# Locating the biaxial strain in the (0001) plane at which YB2 (P6/mmm) attains a prescribed density

Calculations with PBE in GPAW are used to determine the biaxial strain in the (0001) plane at which YB2 (P6/mmm) attains a density of 5.01 g/cm³, to within 0.01 g/cm³. Only the settings 0, +0.8, +1.6 and +2.4 % are open to calculation, which means that the value in question has to be located within this fixed set.

A first calculation at +2.4 % yields 4.89 g/cm³.

It is known that stretching a crystal usually lowers its density. With the current value too low, this fixes the side on which the search must continue, and the run with +0.8 % returned 5.01 g/cm³.

That is close enough to 5.01 g/cm³, so no further run is needed.